# Finding the biaxial strain in the (0001) plane at which BiSbTe2Se (R3m) reaches a set maximum zone-centre phonon frequency without LO shift

I search for the biaxial strain in the (0001) plane that gives BiSbTe2Se (R3m) a maximum zone-centre phonon frequency without LO shift of 163.67 cm⁻¹ (tolerance 0.60 cm⁻¹), calculating with PET-OMat-S+D3(BJ) in UPET 0.3.1. The settings available to me are 0, +1.2, +2.4 and +3.6 %, and no others.

Run 1, at 0 %, gives 170.98 cm⁻¹. With the first run at an end of the range and its value too high, only settings on one side remain. I tried +2.4 % and got 163.61 cm⁻¹.

The result matches the target of 163.67 cm⁻¹ closely enough, so I end the search. By interpolation between runs, I put the exact crossing of 163.67 cm⁻¹ at about +2.38 %.